For La2LuY3O9 (P3m1), the strain along [0001] under uniaxial stress giving a minimum direct gap of 3.843 eV within 0.007 eV is sought through PBEsol calculations in CP2K. We considered exclusively the values -3.6, -2.4, -1.2 and 0 %.

Starting from 0 %, the result is 3.981 eV. Here the first setting, taken from one end of the range, gave too high a result. Consequently, the search moves to −1.2 %, which gives 3.935 eV.

Following a straight line through the latest pair of runs points to roughly −3.6 %. The calculation at −3.6 % returns 3.842 eV. The result agrees with the target of 3.843 eV within the tolerance, and the search is complete.

In order of execution, the calculations discussed above are as follows.

| strain (%) | minimum direct gap (eV) |
|---|---|
| 0 | 3.981 |
| −1.2 | 3.935 |
| −3.6 | 3.842 |